Calculations with r2SCAN-L in VASP search 8 crystals of space group P-3m1 for a formation energy of −0.1703 eV/atom, within 0.0200 eV/atom, one candidate at a time.

Each candidate's mean atomic mass is known in advance, as the following table shows.

| candidate | mean atomic mass (u) |
|---|---|
| Cu2Sn3 | 96.64 |
| CrMoP2 | 52.47 |
| In3Cu2 | 94.31 |
| Ga3Cu2 | 67.25 |
| Al3Cu2 | 41.61 |
| Y3Mg2Zn | 63.45 |
| Y3Mg2Al | 57.05 |
| Y3Mg2Sn | 72.34 |

For crystals of space group P-3m1, earlier results link a higher mean atomic mass to a higher formation energy in most cases, and the search relies on this link.

1. A calculation for Ga3Cu2, the first candidate, yields −0.0217 eV/atom.
2. The value lies above the target, and CrMoP2, with a lower mean atomic mass of 52.47 u, comes next. The calculation yields −0.5047 eV/atom.
3. A linear estimate calls for a mean atomic mass of about 62.70 u. The nearest candidate still untried is Y3Mg2Zn, at 63.45 u, and its result is −0.1848 eV/atom.

This matches the target of −0.1703 eV/atom, and the search stops after three runs.